## Selection by volume per atom among crystals that contain chlorine

The aim is to find which of 11 crystals that contain chlorine has a volume per atom of 38.2 Å³, within 0.8 Å³. The volume per atom is calculated for one candidate at a time with PBEsol in GPAW 26.7.0.

The candidates and their known mean atomic mass are listed below.

```
candidate    structure  mean atomic mass (u)
Na2ClF          P4/mmm                  25.1
CsCuICl         P4/mmm                  89.7
CsGeI2Cl          Pmm2                  99.0
BaHfGe2Cl           Cc                  99.3
NaAgBrCl           R3m                  61.6
ScNbN2Cl2        P-6m2                  39.5
Rb2Ca2BrCl5       Cmmm                  50.8
Cs2NaGaCl6      P4/mmm                  57.1
Cs2FeCl4        I4/mmm                  66.2
Mg2Ge2N3Cl3         R3                  34.2
CuCl            P4/nmm                  49.5
```

Among crystals that contain chlorine, earlier calculations indicate that those with a higher mean atomic mass generally also have a larger volume per atom, and the selection was made on this basis.

The search begins with Mg2Ge2N3Cl3, which gives 15.1 Å³. The value falls short of the target. The next candidate therefore has a higher mean atomic mass: CsGeI2Cl, at 99.0 u, which gives 37.6 Å³. This crystal is therefore the one sought.